We looked for the pressure at which AlCuTe2 (P3m1) has a lattice parameter c of 6.9398 Å, to within 0.0100 Å, using r2SCAN+D3(BJ) in GPAW 26.7.0. The possible settings were 0, 2, 4 and 6 GPa, and runs were restricted to these.

Starting at 0 GPa, we obtained 6.9734 Å. Because pressure usually shortens the lattice parameters and the last result was too high, the next setting followed directly: 4 GPa. Its run gave 6.8497 Å. A straight line through the last two runs reached the target at about 1.1 GPa. The nearest available setting was 2 GPa, which gave 6.9055 Å. We found no setting that hit 6.9398 Å within the tolerance. The neighbouring settings 0 GPa and 2 GPa fell on either side of it, and the closer result came from 0 GPa, at 6.9734 Å. A straight line through both results crossed the target near 1.0 GPa.